The question was at which strain along [010] under uniaxial stress the volume per atom of ZnCu2GeTe4 (Ama2) reaches 26.717 Å³, within 0.010 Å³. I answered it with PBEsol calculations in VASP 6.6.1. Keep in mind that the calculations can only be done at -0.75, 0, +0.75 and +1.5 %.

First I tried 0 % and got 26.640 Å³. With the current value too low, and given that stretching a crystal usually gives it more volume, the sensible next step was +1.5 %. It produced 26.785 Å³. Drawing a straight line through the last two results puts the target near +0.80 %, so I went to the closest setting, +0.75 %, and got 26.714 Å³. That was close enough, so the search ended after three runs.